The goal here is to find the pressure at which Mg2FeH6 (Fm-3m) has a band gap of 4.682 eV, within 0.009 eV. We answer this with B3LYP, using VASP. The structures used here come from an earlier relaxation with PBEsol, not with the method of the present calculations. Calculations are available at 0, 5, 10 and 20 GPa and at no other settings.

The search begins with a run at 0 GPa, which gives 4.583 eV.

The first run used a setting at one end of the range, and its value came out too low. Only settings on one side remain, so the next run uses 10 GPa. It gives 4.685 eV.

This meets the tolerance, and the search finishes.

For exactly 4.682 eV, interpolation between the runs gives a setting of about 9.71 GPa.